**Screening of crystals of space group P4_322 for a given lattice parameter c**

Task: find which of 10 crystals of space group P4_322 has a lattice parameter c of 8.639 Å, within 0.020 Å. The lattice parameter c is calculated for one candidate at a time with PBE+U in VASP. The table below gives the mean atomic mass of every candidate, known in advance.

| candidate | mean atomic mass (u) |
|---|---|
| ZnCrHgO4 | 54.6 |
| TaCrAgO4 | 57.8 |
| ZrMnZnO4 | 39.4 |
| MgZnCrO4 | 29.4 |
| LiNbFeO4 | 31.4 |
| LiTaMnO4 | 43.8 |
| ZnCrCdO4 | 42.0 |
| VZnCdO4 | 41.8 |
| ZrMn2O4 | 37.9 |
| LiNbNiO4 | 31.8 |

Among crystals of space group P4_322, a higher mean atomic mass has mostly gone with a larger lattice parameter c in earlier results, and the search uses this to choose the next candidate.

Run 1: ZnCrHgO4, 8.873 Å. Too high. Moving to a lower mean atomic mass, LiTaMnO4 (43.8 u) is calculated and yields 8.637 Å. The search ends here with this crystal. Total: two runs.